Identifying a crystal with a prescribed work function among films that contain osmium

This section searches 8 films that contain osmium for one whose work function equals 4.724 eV, allowing a deviation of 0.010 eV. Each candidate is calculated separately in GPAW with PBEsol. Previous calculations have established the mean nearest-neighbour distance of each candidate. The table below presents these values.

```json
[
  {"candidate": "LuOs2Si2(100)", "crystal structure": "I4/mmm", "film": "8.2 Å", "mean nearest-neighbour distance (Å)": 2.4960},
  {"candidate": "TaAlOs2(110)", "crystal structure": "Heusler", "film": "4.4 Å", "mean nearest-neighbour distance (Å)": 2.5440},
  {"candidate": "Al4RuOs(110)", "crystal structure": "C2/m", "film": "11.8 Å", "mean nearest-neighbour distance (Å)": 2.5498},
  {"candidate": "Ga3Os(001)", "crystal structure": "P4_2/mnm", "film": "13.5 Å", "mean nearest-neighbour distance (Å)": 2.4606},
  {"candidate": "Fe3Os3Ge2(111)", "crystal structure": "–", "film": "8 Å, Os at the surface", "mean nearest-neighbour distance (Å)": 2.5095},
  {"candidate": "LuYAgOs(110)", "crystal structure": "F-43m", "film": "9.7 Å", "mean nearest-neighbour distance (Å)": 2.8424},
  {"candidate": "OsMo(11-20)", "crystal structure": "WC type", "film": "8.3 Å", "mean nearest-neighbour distance (Å)": 2.5677},
  {"candidate": "HfOs(110)", "crystal structure": "CsCl type", "film": "4.6 Å", "mean nearest-neighbour distance (Å)": 2.6566}
]
```

In selecting candidates, use is made of the observation, based on earlier results for films that contain osmium, that a larger mean nearest-neighbour distance is mostly associated with a smaller work function.

For Fe3Os3Ge2(111), the first crystal considered, the work function comes out as 4.790 eV. To lower the result, a candidate with a larger mean nearest-neighbour distance is selected, namely TaAlOs2(110) (2.5440 Å). It yields 4.723 eV. With this result, the crystal sought has been found, the target of 4.724 eV having been met after two runs.